## Search over share of Hf replaced by Sc for a target density in HfN (rock salt)

Calculations with r2SCAN in the unnamed plane-wave code were used to determine at which share of Hf replaced by Sc the density of HfN (rock salt) comes to 10.559 g/cm³, within 0.500 g/cm³. Runs are available at 0, 25, 50, 75 and 100 % and at no other settings, which means the setting in question can only be one of these.

A first calculation at 50 % yields 9.145 g/cm³. As the result is too low and the direction of change is not yet known, the next run is placed at 25 %, which yields 11.494 g/cm³. The search ended without a setting inside the tolerance. Between the neighbouring settings 25 % and 50 %, the results bracket 10.559 g/cm³, yet both miss it by too much. The closest is 25 % with 11.494 g/cm³, while linear interpolation places the target near 35 %.